A minimum direct gap of 0.8 eV, within 0.1 eV, is the target for a search among 9 crystals of space group P3m1 that contain nitrogen. Each candidate is calculated in turn with MS2 in GPAW 26.7.0. The table below lists the formation energy of each candidate, taken from earlier calculations.

| candidate | formation energy (eV/atom) |
|---|---|
| AlCuNF | −1.210 |
| GaBN2 | −0.383 |
| ScGaN2 | −1.025 |
| CuBiNF | −0.059 |
| ScCuNF | −1.335 |
| ScInN2 | −0.837 |
| YScN2 | −1.744 |
| InBN2 | 0.163 |
| ScAlN2 | −1.496 |

Earlier results for crystals of space group P3m1 that contain nitrogen show that those with a higher formation energy mostly have a smaller minimum direct gap. For crystals of space group P3m1 that contain nitrogen, this is used to guide the choice. Calculation of the first candidate, ScAlN2, yields 3.5 eV. As the last value lies above the target, InBN2, with a higher formation energy of 0.163 eV/atom, follows. It yields 0.8 eV. This result is close enough to 0.8 eV, and the crystal is taken as the one sought. In total, two runs were made.